# Search over pressure for a target density in Al2GaInO6 (R3)

At which pressure does the density of Al2GaInO6 (R3) reach 5.820 g/cm³, within 0.008 g/cm³? Calculations with PBEsol in VASP answer this. Sampling is restricted to 0, 2, 4 and 6 GPa, with nothing in between.

The search begins at 0 GPa, with a result of 5.660 g/cm³. Next is 4 GPa, chosen because pressure raises the density and the value so far is too low. It gives 5.765 g/cm³.

From the last two results, a straight line suggests roughly 6.1 GPa. The nearest choice is 6 GPa, which gives 5.815 g/cm³. The target of 5.820 g/cm³ is met within the tolerance, and the search is complete after three runs.